At which pressure does the density of HfWMo2N4 (P3m1) come to 12.34 g/cm³, within 0.02 g/cm³? The search answers this with MACE-MPA-0 calculations in MACE 0.3.16. Calculations are available only at 0, 2.5, 5, 7.5 and 10 GPa.

The first run is at 0 GPa. It gives 12.00 g/cm³. A result that is too low calls for a change of setting. The change is chosen because pressure raises the density. 5 GPa is taken next. It yields 12.17 g/cm³. By a straight line through the last two results, the target lies at about 10.0 GPa. Of the available settings, 10 GPa is nearest. It yields 12.33 g/cm³. This value is close enough to the target. The search is complete.